We are looking for a crystal with a change in volume per atom of 1.54 %, give or take 0.10 %, among 12 cadmium-doped crystals. Each candidate is calculated in turn with PBEsol, using the unnamed code. For each candidate, the distance to the site's neighbours from previous calculations is listed below.

| candidate | crystal structure | defect | mean distance to neighbours (Å) |
|---|---|---|---|
| YAl4N5 | C2/m | Cd-doped, cell of 60 atoms | 2.274 |
| Cu2ZnSnSe4 | I-42m | Cd-doped, cell of 32 atoms | 2.612 |
| Ta2O5 | C2/c | Cd-doped, cell of 28 atoms | 2.173 |
| MgSe | zinc blende | Cd-doped, cell of 54 atoms | 2.630 |
| TaAlCo2 | Heusler | Cd-doped, cell of 32 atoms | 2.632 |
| ZnGa2O4 | spinel | Cd-doped, cell of 56 atoms | 2.109 |
| GaInAs2 | R3m | Cd-doped, cell of 28 atoms | 2.617 |
| NbInO4 | P2/c | Cd-doped, cell of 24 atoms | 2.243 |
| AlAgTe2 | Pm | Cd-doped, cell of 32 atoms | 2.910 |
| ScInPdPt | F-43m | Cd-doped, cell of 32 atoms | 2.824 |
| Si3N4 | P31c | Cd-doped, cell of 28 atoms | 2.079 |
| La3Au3Bi4 | I-43d | Cd-doped, cell of 40 atoms | 3.082 |

For cadmium-doped crystals, earlier data show a smaller change in volume per atom mostly accompanying a larger distance to the site's neighbours. That trend informs which candidate comes next. The first candidate is Cd-doped ScInPdPt, and its change in volume per atom comes out as −0.16 %. Since that is too low, Cd-doped YAl4N5 is run next for its smaller distance to the site's neighbours (2.274 Å). It gives 1.57 %. This crystal meets the target of 1.54 %, so no further candidates need checking.